Target: a volume per atom of 24.96 Å³ for Mg3SnTe2Se2 (Pmmm), within 0.01 Å³. The setting to vary is the strain along [001] under uniaxial stress. All runs use PBEsol in VASP. Only 0, +0.75, +1.5 and +2.25 % can be used. Other settings are not available for runs.

The first run is at 0 %. It gives 24.79 Å³. The value so far is too low. It is known that stretching a crystal usually gives it more volume. The next setting is therefore +0.75 %. It gives 24.87 Å³. A linear estimate from the last two runs points to about +1.59 %. The closest setting that can be used is +1.5 %. The result there is 24.96 Å³. This lies within the tolerance. The search took three runs.